To identify a crystal with a mean nearest-neighbour distance of 1.9977 Å (tolerance 0.0090 Å) among 8 crystals that contain oxygen, candidates were calculated sequentially with r2SCAN in VASP.

The table below gives the mean atomic mass for each candidate.

| candidate | structure | mean atomic mass (u) |
|---|---|---|
| Sc2TaNbO8 | Immm | 41 |
| Rb4GeO4 | P-1 | 53 |
| Sr2HfSnO6 | I4/m | 57 |
| Li4NiRu3O8 | R-3m | 32 |
| HfTi2WO8 | C2/m | 49 |
| SrTi2PbO6 | P-6m2 | 49 |
| Au3SbO4 | P-43n | 97 |
| Cs6CuAgO2 | P-6m2 | 100 |

Among crystals that contain oxygen, a higher mean atomic mass has mostly been found together with a larger mean nearest-neighbour distance in earlier results. This trend is used to select candidates.

First run: Au3SbO4, with a mean nearest-neighbour distance of 2.0926 Å.

The result exceeds the target. The next candidate has a lower mean atomic mass: Sr2HfSnO6 (57 u), which gives 2.1705 Å.

The result for Sr2HfSnO6 moved away from the target, contrary to the rule of thumb, so the mean atomic mass is not the only factor. The search continues. Since the value is above the target, Sc2TaNbO8 is chosen next for its lower mean atomic mass of 41 u. It yields 1.9964 Å.

The crystal therefore matches the target, and no further candidates are needed.